Here the biaxial strain in the (0001) plane is varied until the mean nearest-neighbour distance of TiFe2BiO6 (R3) lies within 0.0020 Å of 1.9956 Å. Every run uses PBEsol and the program VASP 6.6.1. The settings at which a run can be made are 0, +1.5, +3 and +4.5 %, and none besides.

Starting at 0 %, the result is 1.9843 Å. As the current value is too low and stretching a crystal usually moves its atoms apart, the search moves to +3 %. This gives 2.0082 Å. A straight line through the last two runs reaches the target at about +1.4 %. The nearest available setting is +1.5 %, which gives 1.9959 Å. We are within the tolerance, so the search is complete.